Matching a wanted formation energy within crystals that contain silver

Among 8 crystals that contain silver, one is sought whose formation energy is -2.725 eV/atom within 0.060 eV/atom. Calculations with PBE+D3(BJ) in ABINIT 10.8.3 are run on one candidate after another.

The table below gives the mean atomic mass of each candidate, which is known beforehand.

```
candidate,structure,mean atomic mass (u)
AgBiBr4,R-3m,106
AgF2,P2_1/c,49
InAgI4,P2/m,122
AgBiO2,P4mm,87
NaAg3I4,P-43m,107
KAlAgF5,Pmmm,34
AlAg2F5,P4/mmm,42
AgSbBr4,R-3m,92
```

In earlier results for crystals that contain silver, the formation energy was mostly higher where the mean atomic mass was higher. This helps decide which candidate to try. Candidate one is AgSbBr4, which gives -0.461 eV/atom. The last result sits above the target. Next comes KAlAgF5, with its lower mean atomic mass of 34 u, and it gives -2.715 eV/atom. That fits the target of -2.725 eV/atom. The crystal is found after two runs.